# Adjustment of the biaxial strain in the (10-10) plane for a chosen in-plane stress of ZnGeO3 (R-3)

I searched for the biaxial strain in the (10-10) plane at which the calculated in-plane stress of ZnGeO3 (R-3) equals 2.683 GPa within 0.300 GPa. All runs used PET-OMAD-S in UPET 0.3.1. Only a fixed set of settings could be run, namely -1, -0.5, +0.5 and +1 %.

At +0.5 %, the first calculation yielded 1.409 GPa. The last result was too low, and because more stretching needs more tensile stress, the following run used +1 %. It returned 2.706 GPa. This is within the tolerance, so the search ended there after two runs. Between the runs, the value of 2.683 GPa would be met exactly at roughly +0.991 %.